## Picking one of the crystals that contain indium by its maximum zone-centre phonon frequency without LO shift

Here we search among crystals. There are 13 crystals that contain indium to choose from. We want a maximum zone-centre phonon frequency without LO shift of 161 cm⁻¹ (within 20 cm⁻¹). Each calculation uses MACE with MACE-MPA-0 and covers one candidate.

From earlier calculations, we have the following values of bulk modulus.

\begin{tabular}{lrr}
\hline
candidate & structure & bulk modulus (GPa) \\
\hline
Mg2AlInO5 & P6\_3/mmc & 144.08 \\
Al3In2Sb4As & Imm2 & 49.03 \\
AlIn3Sb3N & P3m1 & 46.57 \\
Ga2In5Sb7 & R3m & 42.70 \\
Ti3InN4 & Pm-3m & 250.49 \\
YInCu2O4 & P-3m1 & 112.80 \\
In5P3N2 & R3m & 77.36 \\
YSc2In2N5 & Cm & 164.68 \\
Ga3InBi4 & Cm & 37.99 \\
InPbO2 & P4/mmm & 69.36 \\
Ga2InAs2P & I-4m2 & 63.69 \\
Cr4InCuS8 & F-43m & 81.69 \\
Mn6InAuC2 & P4/mmm & 134.06 \\
\hline
\end{tabular}

We can use a trend seen in crystals that contain indium. Those with a higher bulk modulus mostly have a higher maximum zone-centre phonon frequency without LO shift.

Candidate one is In5P3N2, with a result of 505 cm⁻¹.

Too high, so the next pick has a lower bulk modulus. That is Ga3InBi4, at 37.99 GPa, and it comes out at 165 cm⁻¹.

This crystal is the one we were looking for.